Target: a formation energy of −0.349 eV/atom, within 0.020 eV/atom. Candidates: 12 crystals that contain zinc. Each is calculated with PBE in VASP 6.6.1, one at a time. The table below gives the known mean atomic mass for each candidate.

| candidate | structure | mean atomic mass (u) |
|---|---|---|
| ZnTe | zinc blende | 96 |
| TiZnTl2S4 | C2/m | 81 |
| Zn3SO2 | Imm2 | 43 |
| Ca2ZnGe3H2 | Pm | 46 |
| ZnIn2Te4 | I-4 | 115 |
| ZnCd2Pd | Pmm2 | 99 |
| Zn3CdHg2Se6 | Cm | 99 |
| Na2MnZnSb2 | P-4m2 | 68 |
| ZnFeSb4 | P2_1/c | 101 |
| YZnPb | Imma | 120 |
| Zn8Ag3Au5 | Pm-3m | 114 |
| ZnSn2S3 | P3m1 | 66 |

In earlier results for crystals that contain zinc, mean atomic mass and formation energy mostly rise together. We pick candidates with this in mind. A first calculation on Zn8Ag3Au5 gives −0.160 eV/atom. To bring the value down, a crystal with a lower mean atomic mass is chosen. This is ZnCd2Pd (99 u), which gives −0.205 eV/atom. A linear estimate from the last two results gives a mean atomic mass of about 51 u. The closest remaining candidate is Ca2ZnGe3H2 (46 u), which gives −0.355 eV/atom. This crystal matches the target. No further candidates are needed.